Calculations with PET-OMAD-S in UPET 0.3.1 were run one candidate at a time to find which of 8 crystals that contain niobium gives a bulk modulus of 299.08 GPa within 8.00 GPa.

Earlier calculations had given the following values of formation energy for the candidates.

| candidate | structure | formation energy (eV/atom) |
|---|---|---|
| TaNbSi4 | F222 | −0.6152 |
| Nb2CuRu | P4/mmm | −0.0032 |
| TaNb2WC4 | R3m | −0.4420 |
| NbAl12 | Im-3 | −0.0870 |
| NbBiTe4 | Pmn2_1 | −0.1995 |
| ZrNbCN | P4mm | −1.2115 |
| Nb2WCN2 | P3m1 | −0.8995 |
| NbCu | P4/mmm | 0.0756 |

Earlier results for crystals that contain niobium showed that those with a higher formation energy mostly had a lower bulk modulus. This trend was used to choose the next candidate.

Run one was done for NbCu and gave 164.50 GPa. The value was below the target. TaNb2WC4 followed, with a lower formation energy of −0.4420 eV/atom, and yielded 299.93 GPa. This crystal satisfied the criterion, and the search was closed.